Among 10 crystals of space group I-42d that contain arsenic, a crystal with a band gap of 0.295 eV (tolerance 0.060 eV) is sought. Candidates are calculated one after the other with mBJ using VASP 6.6.1. The crystal structures were relaxed beforehand with r2SCAN.

Known values of the mean atomic mass are given for all candidates in the following table.

\begin{tabular}{lr}
\hline
candidate & mean atomic mass (u) \\
\hline
GaAlAs2 & 61.6 \\
CdGeAs2 & 83.7 \\
CdSnAs2 & 95.2 \\
MgSiAs2 & 50.6 \\
BeGeAs2 & 57.9 \\
CdPbAs2 & 117.4 \\
ZnSnAs2 & 83.5 \\
CdSiAs2 & 72.6 \\
AlInAs2 & 72.9 \\
ZnSiAs2 & 60.8 \\
\hline
\end{tabular}

For crystals of space group I-42d that contain arsenic, a smaller band gap has mostly been found together with a higher mean atomic mass in earlier results, and candidates are chosen on this basis.

Starting with BeGeAs2, the result is 1.250 eV. The value exceeds the target. Next, ZnSnAs2 is chosen for its higher mean atomic mass (83.5 u), and 0.737 eV is obtained. Since the result is too high, a higher mean atomic mass is required. The candidate CdGeAs2 (83.7 u) gives 0.568 eV. Too high a value calls for a higher mean atomic mass, and CdSnAs2, with 95.2 u, is calculated next, yielding 0.315 eV. The crystal looked for is thus identified, its result matching the target of 0.295 eV.